Volume per atom of Ga3AlAs4 (P-43m) as a function of pressure

The aim is to find the pressure at which the volume per atom of Ga3AlAs4 (P-43m) reaches 21.3 Å³, within 0.1 Å³. This is determined with PET-OMAD-S calculations in UPET 0.3.1. Runs are available at 0, 2, 4 and 6 GPa and at no intermediate or further settings.

A first run at 0 GPa results in 22.8 Å³. The result so far is too high. Since pressure lowers the volume per atom, the next run used 2 GPa, which gave 22.1 Å³. The straight line through the two most recent results crosses the target at about 4.3 GPa. At 4 GPa, the nearest setting available, the result is 21.6 Å³. Drawing a straight line through the last two points puts the target near 5.2 GPa. The run at 6 GPa, the nearest available setting, gives 21.1 Å³. No available setting meets the target. The neighbouring settings 4 GPa and 6 GPa give results on either side of 21.3 Å³, both outside the tolerance. 6 GPa comes closest with 21.1 Å³, and linear interpolation places the target at about 5.2 GPa.

The following table gives every run described above, in the order performed.

\begin{tabular}{lr}
\hline
pressure (GPa) & volume per atom (Å³) \\
\hline
0 & 22.8 \\
2 & 22.1 \\
4 & 21.6 \\
6 & 21.1 \\
\hline
\end{tabular}